There are 11 crystals that contain selenium to choose from, and the goal is a band gap of 1.598 eV within 0.080 eV. Candidates are calculated in turn with PBE0@PBE in GPAW 26.7.0. Before these calculations, the structures had been relaxed with r2SCAN. The table below gives the known mean atomic mass of each candidate.

| candidate | structure | mean atomic mass (u) |
|---|---|---|
| Bi5Sb3Se12 | Pm | 117.9 |
| ZrSeO | half-Heusler | 62.1 |
| Y3BiSe2O4 | Amm2 | 69.8 |
| Pb3Te2Se | P-3m1 | 159.3 |
| Cd3SeS2 | Cm | 80.1 |
| Al2Se3 | Cc | 58.2 |
| LiSe | P6_3/mmc | 43.0 |
| GaIn3Hg2Se8 | C2 | 103.4 |
| GeSnSeS3 | P1 | 61.1 |
| GeSnSeS | R3m | 75.6 |
| Zn3SeS2 | Cm | 56.5 |

In earlier results for crystals that contain selenium, the mean atomic mass and the band gap mostly move in opposite directions. A higher mean atomic mass therefore points to a smaller band gap, and that guides the choice.

1. The first candidate is GeSnSeS, with a band gap of 0.863 eV.
2. Since the value falls short, a candidate with a lower mean atomic mass comes next. That is LiSe (43.0 u), which gives 1.593 eV.

With this result inside the tolerance, the search is complete after two runs.